At which strain along [1-100] under uniaxial stress does the density of Li2ZnCdP2 (R3m) reach 4.073 g/cm³, within 0.005 g/cm³? We answer this with PBE calculations in VASP. Only the settings -4.5, -3, -1.5 and 0 % can be computed, and the search is restricted to them.

We start at 0 % and obtain 4.002 g/cm³.

The current result is too low, and stretching a crystal usually lowers its density. The search accordingly continues with -3 % and obtains 4.074 g/cm³.

With this, the target is met and the search is complete.